ScInCdO4 (R3m): volume per atom against pressure

Target: a volume per atom of 13.123 Å³ for ScInCdO4 (R3m), within 0.040 Å³. The pressure is varied in PBEsol runs with SIESTA. Settings are limited to 0, 2.5, 5, 7.5 and 10 GPa.

The search starts at 0 GPa, which gives 13.740 Å³. Because pressure lowers the volume per atom, a value that is too high points to 5 GPa as the next setting. It gives 13.317 Å³. A straight line through the two latest runs hits the target at about 7.3 GPa. At 7.5 GPa, the nearest available setting, the result is 13.128 Å³. That is close enough to the target of 13.123 Å³, and the search stops after three runs.